The question considered here is which of 9 crystals of three elements has a band gap of 2.350 eV, within 0.100 eV. The band gap is calculated for one candidate at a time with HSE06 in VASP. These calculations start from structures that had been relaxed with PBE.

The mean atomic mass is already known for each candidate and is listed below:

```
candidate                 mean atomic mass (u)
Si8GeC (P1)                              30.93
Mg4CdTe5 (R3m)                           84.76
Na3SI (Pm-3m)                            45.59
Hg2TeSe (R3m)                           151.94
NaMgSb (P4/nmm)                          56.35
KZnF3 (cubic perovskite)                 32.29
Mg4CdO5 (R-3m)                           28.96
Mg5Se2S3 (R3m)                           37.56
SnPb3Te4 (Pm-3m)                        156.34
```

Earlier results for crystals of three elements show that those with a higher mean atomic mass mostly have a smaller band gap. This guides the choice of candidates.

Starting with SnPb3Te4, one obtains a band gap of 0.544 eV.

This is too low, so a crystal with a lower mean atomic mass is taken next: Mg4CdTe5, whose mean atomic mass is 84.76 u. It gives 2.383 eV.

Its value lies within the tolerance, and this crystal is accordingly the one that was sought. The search required two runs.